# Which of the crystals of space group P4/mmm that contain oxygen reaches the wanted maximum atomic spin moment

This search goes through 8 crystals of space group P4/mmm that contain oxygen to find a maximum atomic spin moment of 2.239 μB, within 0.050 μB. One candidate is calculated at a time, using WC in SIESTA 5.4.2.

Previous calculations provide the volume per atom for all candidates:

```
candidate  volume per atom (Å³)
SrFeO2                    12.98
TiCrPb2O6                 11.73
Sr2MnCoO5                 12.08
CaCoO2                    11.28
Ba2CoNiO5                 13.07
Ba2MnCoO5                 13.25
Sr2TaFeO6                 12.35
TiMnPb2O6                 11.72
```

The search relies on a trend seen in earlier results for crystals of space group P4/mmm that contain oxygen. Those with a larger volume per atom mostly have a larger maximum atomic spin moment.

First comes Sr2MnCoO5, with a maximum atomic spin moment of 2.894 μB.

Since the value is too high, CaCoO2 is chosen next for its smaller volume per atom, 11.28 Å³. It gives 1.761 μB.

A straight line through the last two results reaches the target at a volume per atom near 11.62 Å³. Next is TiMnPb2O6, closest at 11.72 Å³, which gives 2.657 μB.

No match was found. Judging by the results so far and the rule behind the search, the volume per atom of the wanted crystal should lie between 11.28 Å³ and 11.72 Å³. No candidate left to try has a volume per atom in that interval. The closest was TiMnPb2O6, at 2.657 μB.